Which of 12 crystals of space group R-3m that contain platinum has a net spin moment per atom of 1.600 μB, within 0.040 μB? We calculated the net spin moment per atom with PBEsol in Quantum ESPRESSO 7.5, one candidate at a time. Earlier calculations provide the density of states near the Fermi level for all candidates. The table lists them.

\begin{tabular}{lr}
\hline
candidate & DOS within 0.2 eV of the Fermi level (states/eV per atom) \\
\hline
FePt3 & 0.97 \\
AlCo4Ni2Pt & 1.36 \\
CoNi2Pt & 1.21 \\
FePt & 0.76 \\
Fe3Pt & 0.89 \\
Ni3Pt & 1.58 \\
CoCu4Pt & 1.17 \\
Fe3Ni4Pt & 1.00 \\
FeNi2Pt & 1.03 \\
CoNi6Pt & 1.58 \\
Co2Ni2Pt & 1.21 \\
Ni2PdPt & 1.50 \\
\hline
\end{tabular}

The choice of candidates followed a trend from earlier results for crystals of space group R-3m that contain platinum. In these, the net spin moment per atom mostly falls as the density of states near the Fermi level rises.

We began with FeNi2Pt, which gives 1.079 μB. The result falls short of the target. FePt, with its lower density of states near the Fermi level of 0.76 states/eV per atom, gives 1.587 μB. It is therefore the crystal we were looking for. The search took two runs.